Which pressure gives Cu3Au (Cu3Au type) the wanted mean nearest-neighbour distance

Which pressure puts the mean nearest-neighbour distance of Cu3Au (Cu3Au type) at 2.57 Å, allowing 0.01 Å either way? Runs with PET-OMat-S in UPET 0.3.1 provide the answer. Runs were possible at a fixed set of values, namely 0, 5, 10, 15 and 20 GPa.

We start at 0 GPa. The result is 2.66 Å. The result is too high. Basic physics says that pressure usually brings the atoms closer together. This makes 10 GPa the sensible next setting. It returns 2.61 Å.

A linear estimate from the last two runs puts the target near 18.0 GPa. We run at 20 GPa, the nearest setting. The result is 2.57 Å. The value falls within the tolerance. With three runs, the search is complete.

The runs are gathered in the table that follows. Their order matches the order in which they were made.

| pressure (GPa) | mean nearest-neighbour distance (Å) |
|---|---|
| 0 | 2.66 |
| 10 | 2.61 |
| 20 | 2.57 |